**Pressure needed for a given density in AuBi3 (P4/mmm)**

Calculations with PBEsol, run in GPAW, were used to find the pressure that brings the density of AuBi3 (P4/mmm) to 11.729 g/cm³, allowing a deviation of 0.040 g/cm³. Calculations for this entry are available only at 0, 1, 2, 3 and 4 GPa.

The search begins at 0 GPa, where the result is 11.350 g/cm³. So far the result is too low. It is known that pressure raises the density, so 1 GPa is the natural next step, and it gives 11.546 g/cm³. A linear estimate from the last two results puts the target near 1.9 GPa, so the next run is at 2 GPa, the closest setting available, and gives 11.728 g/cm³. This meets the target of 11.729 g/cm³ within the tolerance, and the search is complete.